Searching over the biaxial strain in the (100) plane for a wanted in-plane stress of Nb2W2TeSe7 (Cm)

We look for the biaxial strain in the (100) plane at which Nb2W2TeSe7 (Cm) has an in-plane stress of 4.4 GPa. A result within 0.5 GPa of this counts as a match. All runs use PBE+D3(BJ) in VASP. Before we look for an answer, keep in mind that calculations can only be run at a fixed set of settings, namely -3, -1.5, +1.5 and +3 %.

We begin at -3 %. This first run gives -5.8 GPa. Let us use what we know from physics. The current value is too low, and more stretching needs more tensile stress. That points us toward +1.5 %, and the calculation gives 2.8 GPa. A straight line through the last two runs reaches the target at about +2.3 %. The nearest setting available is +3 %, and it gives 5.4 GPa. The search ends without a matching setting. The target of 4.4 GPa lies between the results for +1.5 % and +3 %, which are neighbouring settings, but neither result is within the tolerance. The closer of the two is +3 %, with 5.4 GPa. A straight line between the two results would reach the target at about +2.4 %.